The goal is a band gap of 1.427 eV for SnS2 (I-42d), within 0.007 eV, by adjusting the biaxial strain in the (100) plane. The runs below were done with LDA in Quantum ESPRESSO 7.5. The set of settings is fixed at -4.5, -3, -1.5 and 0 %, and runs outside that set are not possible.

The first run, at 0 %, gives 1.447 eV. At an end of the range, the first value was too high. There is nothing further out to try, so the search steps inward to -1.5 %, where the value is 1.429 eV. That is within tolerance of the target, so the search stops here.